# Finding the shear strain between [010] and [001] at which CoPt3Si4 (Pm) reaches a chosen mean nearest-neighbour distance

The task in this exercise is to find the shear strain between [010] and [001] that brings the mean nearest-neighbour distance of CoPt3Si4 (Pm) to 2.3531 Å, to within 0.0005 Å, using PBEsol as implemented in VASP 6.6.1. Calculations are available only at the following settings: 0, +1.5, +3 and +4.5 %.

The first run, at +4.5 %, gives 2.3429 Å. Since the opening run sat at an end of the available settings and fell short of the target, the search can move in one direction only. The next candidate is +3 %, which yields 2.3464 Å. From a linear estimate based on the last two results, the target lies near +0.1 %. At 0 %, the closest setting, the result is 2.3532 Å. We have reached the target of 2.3531 Å within the tolerance, so we stop.